### Which of the crystals of two elements has the wanted estimated Vickers hardness

Which of 10 crystals of two elements has an estimated Vickers hardness of 5.20 GPa, within 0.20 GPa? The estimated Vickers hardness is calculated for one candidate at a time, with MACE-MPA-0 in MACE. For each candidate, the bulk modulus is already known from earlier calculations. The values are:

| candidate | structure | bulk modulus (GPa) |
|---|---|---|
| AlAs | wurtzite | 86 |
| Si11Ge | P3m1 | 85 |
| Si7Sn | P-43m | 81 |
| Ge3Sn | P-4m2 | 57 |
| InAs | wurtzite | 53 |
| AlN | zinc blende | 206 |
| GaAs | wurtzite | 66 |
| Sn3N4 | I-43d | 111 |
| Si7C | P-43m | 81 |
| Ge9Sn | R3m | 69 |

The search relies on earlier results for crystals of two elements. In these, the estimated Vickers hardness is mostly higher where the bulk modulus is higher.

1. The first candidate is Si11Ge. Its estimated Vickers hardness comes out as 7.85 GPa.
2. The value is too high, so the search moves to a lower bulk modulus. Ge3Sn has 57 GPa, and its result is 3.84 GPa.
3. A straight line through the last two results puts the target at a bulk modulus of about 66 GPa. GaAs comes nearest among those left, at 66 GPa. It gives 4.79 GPa.
4. The value is too low, so the search moves to a higher bulk modulus. Ge9Sn has 69 GPa, and its result is 5.32 GPa.

This crystal fits. The search is complete after four runs.